At which biaxial strain in the (100) plane does the volume per atom of TiO2 (Pbcn) come to 9.89 Å³, within 0.02 Å³? I answered this with LDA calculations in VASP 6.6.1. Runs can be done at -2, -1, 0, +1 and +2 % and at no other setting.

I started at 0 %, which gave 9.92 Å³. The value so far is too high. Since stretching a crystal usually gives it more volume, I moved to −2 %, which gave 9.75 Å³.

Since the target falls between the runs at −2 % and 0 %, I chose −1 %, between the two. It gave 9.84 Å³. No setting met the tolerance. The target of 9.89 Å³ lies between the results for −1 % and 0 %, which are neighbouring settings, but neither result is close enough. The closer of the two is 0 %, at 9.92 Å³. A straight line between the two results reaches the target at about −0.4 %.